In search of the right pressure: the lattice parameter c of TiAl3 (I4/mmm)

At which pressure does the lattice parameter c of TiAl3 (I4/mmm) reach 8.349 Å, within 0.010 Å? Calculations with PBEsol in the unnamed code are used to answer this question. Within this study, a crystal can be computed at 0, 3, 6 and 9 GPa only.

An initial run is made at 3 GPa, and it gives 8.480 Å. It is well established that pressure usually shortens the lattice parameters. As the current result was too high, the setting 6 GPa was the sensible next choice, and it returned 8.411 Å.

A linear estimate from the two most recent results points to roughly 8.7 GPa. The closest setting that can be used is 9 GPa, and it yields 8.350 Å. This meets the target within the tolerance, and three runs were needed in all.